For Nb2AlC (P6_3/mmc) I looked for the pressure that gives a lattice parameter c of 13.786 Å, accepting a deviation of up to 0.007 Å. The calculations were done with PBEsol in GPAW 26.7.0. Runs are available only at 0, 2, 4 and 6 GPa.

At 0 GPa the result is 13.836 Å.

Status: the value is too high. From physics, pressure usually shortens the lattice parameters. I therefore ran 4 GPa next, which returned 13.744 Å.

The straight line through the last two results meets the target at about 2.2 GPa. At 2 GPa, the closest setting, the result is 13.788 Å.

That is within tolerance, so I stopped there.